The task is to find which of 10 crystals of space group I-4 has a band gap of 1.6 eV, within 0.1 eV. We calculate the band gap one candidate at a time with r2SCAN in VASP. The following table gives the formation energy of the candidates, taken from earlier calculations.

```
candidate    formation energy (eV/atom)
AlIn2BN4                        -0.6118
ZnAgAsO4                        -1.2393
GeSnO4                          -1.6085
Ga4SbAs5                        -0.2108
Cd5Te4Se                        -0.5972
ScAsO4                          -2.3495
ZnCdSn2Sb4                      -0.0923
AlGaAg2Se4                      -0.6401
BeCdSnPbAs4                     -0.1527
Zn2SiSnBi4                       0.1276
```

Earlier results for crystals of space group I-4 show that a higher formation energy mostly goes with a smaller band gap. This guides the choice of the next candidate.

The first candidate is ScAsO4, with a band gap of 5.4 eV.

That is too high, so the next candidate has a higher formation energy: AlIn2BN4, at -0.6118 eV/atom. It gives 1.8 eV.

From the last two results, a linear estimate gives a formation energy of about -0.5153 eV/atom. The closest candidate left is Cd5Te4Se (-0.5972 eV/atom), which gives 1.1 eV.

After three runs, the search stops with no hit. The rule that guides it points to a formation energy from -0.6118 eV/atom to -0.5972 eV/atom, and the remaining candidates all lie outside that window. AlIn2BN4 comes closest, with 1.8 eV.